We have 10 crystals of space group C2/m and want one with a Young's modulus of 59 GPa, allowing 10 GPa. Calculations with PBEsol in VASP are made for one candidate at a time. The volume per atom of each candidate is known from earlier calculations and is listed below.

```
candidate     volume per atom (Å³)
Zn2AlGa2InO8                10.747
W3Si4Ge2                    13.892
Mg3Zn2O5                     9.503
Sc2Si2O7                    11.502
NaSc2AgO4                   11.998
Al4RuOs                     13.730
Zn3Si2GeN6                   8.881
K2LaAlTe4                   33.920
TaP2                        15.576
Pb4TeSe2S                   28.860
```

For crystals of space group C2/m, earlier results suggest that volume per atom and Young's modulus mostly move in opposite directions. A candidate with a larger volume per atom is therefore likely to have a lower Young's modulus, and we choose accordingly.

The search opens with Al4RuOs. Its Young's modulus is 339 GPa. The value lies above the target. Moving to a larger volume per atom, we calculate Pb4TeSe2S, whose volume per atom is 28.860 Å³, and get 73 GPa. The result is above the target. We therefore try K2LaAlTe4, with a larger volume per atom of 33.920 Å³, and obtain 40 GPa. The search stops here without finding the crystal. The rule we followed, together with what we have computed, points to a volume per atom between 28.860 Å³ and 33.920 Å³, but no candidate left to try has a value there. Of the crystals examined, Pb4TeSe2S came nearest, with 73 GPa.